At which biaxial strain in the (001) plane does Zn4SiSn3P8 (C2) reach a density of 4.27 g/cm³, within 0.01 g/cm³? We answer this with PBEsol calculations in VASP 6.6.1. The available settings are -1.2, 0, +1.2 and +2.4 %, and runs are limited to these.

The first run, at +2.4 %, gives 4.19 g/cm³. Next comes 0 %, chosen because stretching a crystal usually lowers its density and the value so far is too low. This run gives 4.34 g/cm³. A straight line through the last two runs reaches the target at about +1.1 %. The nearest available setting is +1.2 %, which gives 4.27 g/cm³. This lies within the tolerance of the target, so the search ends after three runs.